**The maximum zone-centre phonon frequency without LO shift of Sc3AlGaN5 (Imm2) as a function of biaxial strain in the (010) plane, with a search for a target value**

Here I determine, with PBE calculations in the unnamed code, the biaxial strain in the (010) plane at which Sc3AlGaN5 (Imm2) has a maximum zone-centre phonon frequency without LO shift of 621.23 cm⁻¹ within 2.00 cm⁻¹. I can give results for 0, +0.75, +1.5 and +2.25 % only, since these are the settings at which runs are possible.

At +1.5 %, the first result is 634.38 cm⁻¹.

Too high so far. Since a single run does not fix the direction, I run at 0 % as well and get 664.43 cm⁻¹.

From a straight line through the last two points, the target should lie at about +2.16 %. The closest setting I can use is +2.25 %, and it gives 620.21 cm⁻¹.

It meets the target of 621.23 cm⁻¹ within the tolerance, so I made no further runs.